The aim was to find the share of Si replaced by Ge at which the lattice parameter c of Co3IrSi4 (R3) reached 7.8384 Å, within 0.0060 Å. This was determined by calculations with r2SCAN in the unnamed plane-wave code. Runs were possible only at the following settings: 0, 6.25, 12.5 and 25 %.

The first run, at 6.25 %, gave 7.8268 Å. Being too low, the result called for a second run, since one run alone did not indicate the direction. At 0 %, the value was 7.7934 Å. The direction of the last step was wrong. A run on the other side, at 12.5 %, gave 7.8567 Å. The search therefore found no suitable setting. Of the two neighbouring settings 6.25 % and 12.5 %, whose results lay on either side of the target of 7.8384 Å, 6.25 % was closer, with 7.8268 Å. Linear interpolation gave an estimate of about 8.7 %.